**In search of the right share of Si replaced by Ge: the Debye temperature of Si (diamond)**

At which share of Si replaced by Ge does the Debye temperature of Si (diamond) reach 389.26 K, within 8.00 K? Calculations with LDA in CP2K are used to answer this question. Within this study, a crystal can be computed at 0, 12.5, 62.5, 87.5 and 100 % only.

At 100 %, the starting point, the calculation returns 369.50 K. With the extreme setting of the first run giving too low a result, every remaining candidate lay on a single side of it. Of these, 87.5 % was tried next, and the calculation returned 390.00 K. With this result inside the tolerance, the search is complete after two runs.